# Determination of the biaxial strain in the (0001) plane at which ScGa2InO6 (R3) attains a specified band gap

For ScGa2InO6 (R3), runs with PBEsol in Quantum ESPRESSO 7.5 were used to locate the biaxial strain in the (0001) plane that gives a band gap of 2.652 eV ± 0.020 eV. The search is restricted to the computed settings, namely 0, +0.75, +1.5 and +2.25 %.

At 0 %, the initial calculation yields 2.788 eV. A value that is too high at the outermost setting leaves only one direction open. This was the outcome of the first run, and the search continued with +1.5 %, which gave 2.589 eV.

A straight line through the last two runs reaches the target at about +1.03 %. The nearest available setting is +0.75 %, which gives 2.696 eV. For this entry no available setting is accepted. The target, 2.652 eV, falls between the results at +0.75 % and +1.5 %, two neighbouring settings, and neither is within the tolerance. The closest value, 2.696 eV, comes from +0.75 %. On a straight line between the two results the target corresponds to about +1.06 %.